# Finding the biaxial strain in the (0001) plane for a target mean nearest-neighbour distance in Ga3In2As5 (R3m)

At which biaxial strain in the (0001) plane does the mean nearest-neighbour distance of Ga3In2As5 (R3m) come to 2.502 Å, within 0.001 Å? This is answered with calculations in UPET, using PET-MAD-S 1.6. Calculations are available only at 0, +1, +2 and +3 %.

The first setting tried is 0 %. The calculation gives 2.489 Å. The current value is too low. From physics, stretching a crystal usually moves its atoms apart. The search therefore moves to +2 %. This run gives 2.503 Å. That meets the target of 2.502 Å. No further runs are needed.